Biaxial strain in the (110) plane and the minimum direct gap of ZnSiAs2 (I-42d)

At which biaxial strain in the (110) plane does the minimum direct gap of ZnSiAs2 (I-42d) come to 0.703 eV, within a tolerance of 0.030 eV? This is established through calculations with PBEsol using VASP 6.6.1. The set of permitted settings comprises -3.6, -2.4, -1.2 and 0 % and nothing beyond these.

The first run, at −3.6 %, gives 0.447 eV. Because the initial run employed an extreme setting and its result fell short of the target, the search can continue in one direction only. The setting −2.4 % is taken next and yields 0.701 eV. The value falls within the accepted tolerance, which brings the search to an end after two runs.